At what strain along [001] under uniaxial stress does the volume per atom of Al2NiRu (P4/mmm) come to 12.715 Å³, within 0.009 Å³? To find out, calculations were run with PBEsol in VASP 6.6.1. Calculations are available only at the settings 0, +1.2, +2.4 and +3.6 %.

The first run, at +1.2 %, gives 12.593 Å³. The value so far is too low. Since stretching a crystal usually gives it more volume, the next run used +2.4 %, which gave 12.655 Å³. A linear estimate from the last two results places the target near +3.6 %. The closest setting that can be used is +3.6 %, and it yields 12.716 Å³. Since this value is within the tolerance of the target value, no further runs are needed.